**Locating a target extinction coefficient at 193 nm for Al3B3SbP2N3 (P31m) by scanning the biaxial strain in the (0001) plane**

Using VASP at the r2SCAN (shifted to the G0W0@HSE06 gap) level, we search for the biaxial strain in the (0001) plane that brings the extinction coefficient at 193 nm of Al3B3SbP2N3 (P31m) to 1.716 within 0.007. The accessible settings are limited to -0.75, 0, +0.75 and +1.5 %.

A first calculation at 0 % returns 1.798.

Above target after one run, the search continues at -0.75 %, with a result of 1.851.

From a straight line through the two latest results, the target lies near +1.16 %. We use +1.5 %, the closest setting, and obtain 1.714.

Agreement with the target of 1.716 is within the tolerance, which concludes the search after three runs.